## The volume per atom of Zr2HfTiO8 (P-1) as a function of biaxial strain in the (001) plane: work so far

At which biaxial strain in the (001) plane does Zr2HfTiO8 (P-1) reach a volume per atom of 11.70 Å³, within 0.04 Å³? We settle this with r2SCAN calculations done in VASP 6.6.1. Only the settings -3, -1.5, 0, +1.5 and +3 % are available for runs.

A first run at 0 % yields 12.13 Å³. Our current value was too high. Physics helps here: stretching a crystal usually gives it more volume. That fixes the side of the next setting, -1.5 %, and the run there gave 11.91 Å³.

A linear estimate from the two most recent runs gives about -2.9 %. The nearest available setting is -3 %, which yields 11.69 Å³. The target is met at -3 % with 11.69 Å³. In total the search needed three runs.

For reference, all of these runs are collected in the following table in the order they were carried out.

| strain (%) | volume per atom (Å³) |
|---|---|
| 0 | 12.13 |
| -1.5 | 11.91 |
| -3 | 11.69 |